# The mean nearest-neighbour distance of NbSbO4 (Cmmm) as a function of pressure

The aim here is to find the pressure at which the mean nearest-neighbour distance of NbSbO4 (Cmmm) reaches 2.039 Å, within 0.002 Å. The calculations use PBE in SIESTA 5.4.2. Calculations were possible only at 0, 4, 8 and 12 GPa.

The first run, at 0 GPa, gives 2.051 Å. The value so far is too high. Since pressure usually brings the atoms closer together, the next setting should lie on the side that corrects this, so we try 8 GPa, which gives 2.028 Å. From the last two runs, a linear estimate gives about 4.2 GPa. We take the nearest available setting, 4 GPa, and obtain 2.039 Å. Since the result now agrees with the target within the tolerance, no further runs are needed.

Below is the full list of runs from this part of the work, in chronological order.

\begin{tabular}{lr}
\hline
pressure (GPa) & mean nearest-neighbour distance (Å) \\
\hline
0 & 2.051 \\
8 & 2.028 \\
4 & 2.039 \\
\hline
\end{tabular}